Locating a prescribed electron affinity among films with (110) faces

The task is to identify, among 11 films with (110) faces, one with an electron affinity of 2.94 eV within 0.10 eV. Calculations with HSE06 in VASP 6.6.1 are carried out for one candidate at a time. Prior to these calculations, the crystal structures had been relaxed with PBE. The band gap of each candidate is known from earlier calculations and is listed below.

```json
[
  {"candidate": "BeSiN2(110)", "crystal structure": "I-42d", "film": "7.2 Å", "band gap (eV)": 3.61},
  {"candidate": "MgZnO2(110)", "crystal structure": "P4/mmm", "film": "6.4 Å", "band gap (eV)": 2.69},
  {"candidate": "RbKAu2(110)", "crystal structure": "Heusler", "film": "14.5 Å", "band gap (eV)": 0.66},
  {"candidate": "Li2S(110)", "crystal structure": "antifluorite", "film": "10.1 Å", "band gap (eV)": 4.44},
  {"candidate": "BaS(110)", "crystal structure": "rock salt", "film": "11.4 Å", "band gap (eV)": 2.55},
  {"candidate": "C(110)", "crystal structure": "diamond", "film": "11.4 Å, H-capped", "band gap (eV)": 2.75},
  {"candidate": "Ga2Ag2TeS3(110)", "crystal structure": "–", "film": "8 Å, Te at the surface", "band gap (eV)": 2.62},
  {"candidate": "BP(110)", "crystal structure": "zinc blende", "film": "6.4 Å", "band gap (eV)": 1.45},
  {"candidate": "CuInS2(110)", "crystal structure": "I-42d", "film": "5.9 Å", "band gap (eV)": 1.98},
  {"candidate": "NaBr(110)", "crystal structure": "rock salt", "film": "6.4 Å", "band gap (eV)": 4.52},
  {"candidate": "CdSe(110)", "crystal structure": "zinc blende", "film": "10.9 Å", "band gap (eV)": 2.09}
]
```

Earlier results for films with (110) faces show that those with a larger band gap mostly have a smaller electron affinity, and this guides the choice of candidates. The first candidate is Ga2Ag2TeS3(110), whose electron affinity comes out as 3.54 eV. The last result is too high, so a crystal with a larger band gap was taken next: C(110), with a band gap of 2.75 eV. It gave 0.93 eV. Because the result is too low, a candidate with a smaller band gap followed, namely MgZnO2(110) with 2.69 eV. The calculated value is 2.89 eV. This crystal is therefore the one sought, and the search is concluded after three runs.